This entry records a search among 11 crystals of space group P4/mmm that contain rhodium for a basal-plane Drude plasma energy of 2.97 eV, within 0.10 eV. I run PBEsol in the unnamed code for one candidate at a time.

For reference, here is the volume per atom of every candidate from earlier calculations.

| candidate | volume per atom (Å³) |
|---|---|
| Ti2CuRh | 14.18 |
| CuAg2Rh | 14.52 |
| NbNi2Rh | 12.73 |
| AlRh2W | 13.76 |
| NbRh | 15.33 |
| Al2PtRh | 13.73 |
| TaRhW2 | 15.72 |
| AgRh3 | 14.28 |
| In2Rh | 20.76 |
| Cu2AgRh | 13.17 |
| Al2RhMo | 14.02 |

I rely on a trend seen in earlier results for crystals of space group P4/mmm that contain rhodium: those with a larger volume per atom mostly have a higher basal-plane Drude plasma energy. Starting with AgRh3, I obtain a basal-plane Drude plasma energy of 6.79 eV. The result is too high. Next is NbNi2Rh, whose volume per atom is smaller at 12.73 Å³, and it gives 2.97 eV. The result is close enough to 2.97 eV, which makes this the crystal I was after.